Finding the biaxial strain in the (001) plane at which HfO2 (rutile) reaches a target mean nearest-neighbour distance

Calculations with PBE in VASP are used to find the biaxial strain in the (001) plane at which the mean nearest-neighbour distance of HfO2 (rutile) equals 2.0995 Å to within 0.0007 Å. Within this work, runs are possible at -2, -1, 0, +1 and +2 % and at no other settings.

The first run, at 0 %, gives 2.0954 Å.

It is known that stretching a crystal usually moves its atoms apart. With the present value too low, the next run therefore uses +2 %, which yields 2.0991 Å.

Since this result is close enough to the target of 2.0995 Å, the search ends.